Using LAK in VASP, we determined the shear strain between [100] and [001] required for the minimum direct gap of Ba4Sn5PbO15 (P4/mmm) to equal 2.339 eV within 0.010 eV. Structural relaxation had been performed separately, using r2SCAN, before the properties were calculated. Runs are available at 0, +2.25, +4.5 and +6.75 % and at no other settings.

The first run was performed at 0 % and gave 2.581 eV. An extreme setting was used for the first run, and its value exceeded the target. The remaining candidates therefore all lay to one side of it. Moving to +2.25 % gave 2.543 eV.

The value moved towards the target without reaching it. A further calculation at +4.5 % returned 2.458 eV. From a linear estimate through the last two runs, the target should be reached at roughly +7.7 %. At +6.75 %, the closest accessible setting, the value was 2.344 eV. With this value inside the tolerance, the search was concluded.